I sought the strain along [0001] under uniaxial stress at which the transverse strain of InSb (wurtzite) comes to −0.412 % with a tolerance of 0.050 %, running r2SCAN calculations in VASP at several settings. The available data are limited to the settings -2.4, -1.2, +1.2 and +2.4 %.

The first run, at −2.4 %, gives 0.500 %. It is known that a crystal that is stretched in one direction usually shrinks across it. With the current value too high, this points me towards +1.2 %, where the result is −0.199 %. From the last two runs, a linear estimate puts the target at roughly +2.3 %. At +2.4 %, the nearest available setting, the result is −0.417 %. This lies within the tolerance of the target, so I end the search here, after three runs.